The question is which of 15 crystals that contain aluminium has a formation energy of -1.03 eV/atom, within 0.09 eV/atom. The formation energy is calculated with PBEsol in VASP 6.6.1, one candidate at a time.

Below is the volume per atom of each candidate, taken from earlier calculations.

| candidate | volume per atom (Å³) |
|---|---|
| Al2NiAg (R3m) | 14.5 |
| AlAuHgO4 (R3m) | 12.6 |
| Ga3AlAs4 (P-43m) | 22.8 |
| AlNiBi2O6 (R3) | 11.2 |
| YAl2Ga5O12 (R3) | 10.0 |
| Zn2Al3GaO8 (R-3m) | 9.7 |
| AlFeAs2O6 (R3m) | 12.1 |
| TiAlNi4 (F-43m) | 11.8 |
| Sc6AlInN8 (C2/m) | 11.1 |
| Y2AlGaNi8 (Cmmm) | 13.6 |
| Ti2Al6Co2NiCu (Pmm2) | 13.3 |
| Al4GaN5 (R-3m) | 8.5 |
| AlIn4As5 (I-4m2) | 27.1 |
| ScAl4Ga2InO12 (Pm) | 10.5 |
| Al9Ni2Pt (P4/mmm) | 14.2 |

The choice of candidates rests on earlier results for crystals that contain aluminium: those with a larger volume per atom mostly have a higher formation energy.

Zn2Al3GaO8 comes first. The calculation gives -2.52 eV/atom. That is too low, so the next candidate has a larger volume per atom: Al2NiAg, at 14.5 Å³. It gives -0.08 eV/atom. A linear estimate through the last two results puts the volume per atom at about 12.6 Å³. The nearest remaining crystal, AlAuHgO4 at 12.6 Å³, gives -1.02 eV/atom. That meets the target of -1.03 eV/atom, and the search stops after three runs.